### Crystals that contain nitrogen: selection by band gap

One of 10 crystals that contain nitrogen is to be found whose band gap is 2.4 eV, to within 0.1 eV. PBE calculations in GPAW treat one candidate at a time. The geometries come from a prior relaxation with rev-vdW-DF2.

For all candidates, the mean atomic mass is already available:

```
candidate        mean atomic mass (u)
AuBiNCl (R3m)                     114
BN (R3m)                           12
InBN2 (P-6m2)                      38
ScB7N8 (Amm2)                      15
CaRuN2 (R3m)                       42
GaInBiN (P3m1)                    102
Ge2NF (Pmn2_1)                     45
AlPN2 (Pmma)                       21
Ga8As3N5 (P3m1)                    53
GaN (P6_3/mmc)                     42
```

The choice uses a trend from earlier results for crystals that contain nitrogen: where the mean atomic mass is higher, the band gap is mostly smaller.

Starting with GaInBiN, the calculation gives 0.0 eV.

The value falls short of the target, so the choice moves to a lower mean atomic mass. CaRuN2 (42 u) gives 0.0 eV.

Since the value is too low, the next candidate has a lower mean atomic mass: BN, with 12 u. Result: 4.1 eV.

A linear estimate puts the target at a mean atomic mass of about 24 u. AlPN2, at 21 u, is the nearest remaining candidate and gives 0.0 eV.

Linear estimate from the last two results: mean atomic mass about 16 u. The nearest remaining candidate, ScB7N8 at 15 u, gives 1.7 eV.

All five runs are done, and none gives the wanted crystal. By the search rule and the results, its mean atomic mass should be between 12 u and 15 u, but no untried candidate falls there. The closest result was 1.7 eV, for ScB7N8.